The search is among 11 crystals of space group Pmc2_1. The target is a band gap of 0.747 eV, within 0.040 eV. Calculations are made singly, with r2SCAN+rVV10 in VASP. For the structures, an earlier relaxation with rev-vdW-DF2 was used.

For each candidate, the mean atomic mass is known in advance. The values are as follows.

| candidate | mean atomic mass (u) |
|---|---|
| WCl2O2 | 57.3 |
| SrGeS2 | 56.1 |
| Pb2TeSe | 155.2 |
| Ge2TeSe | 88.0 |
| GeSnS2 | 63.9 |
| WMoO6 | 47.0 |
| Sn2SeS | 87.1 |
| TiWO5 | 44.5 |
| Sn2TeSe | 111.0 |
| WMoTe3S | 115.8 |
| GePbS2 | 86.0 |

It has been found for crystals of space group Pmc2_1 that, where the mean atomic mass is higher, the band gap is mostly smaller. This guides the search.

First, Sn2TeSe is calculated. The result is 0.610 eV.

The result is too low. A lower mean atomic mass is therefore sought. Ge2TeSe is chosen (88.0 u), and it gives 0.504 eV.

The result for Ge2TeSe does not follow the rule of thumb. It is further from the target. More than the mean atomic mass must matter. The search continues. As the result falls short of the target, the search moves to a lower mean atomic mass. The next candidate, GeSnS2 (63.9 u), yields 1.099 eV.

By a linear estimate, a mean atomic mass of about 78.2 u is needed. The closest remaining candidate is GePbS2 (86.0 u). The result is 1.351 eV.

The result for GePbS2 moved away from the target. This goes against the rule of thumb. So the mean atomic mass is not all that counts. The search is continued. To bring the value down, we pick Sn2SeS, whose mean atomic mass of 87.1 u is higher. This yields 0.746 eV.

The crystal sought has therefore been found.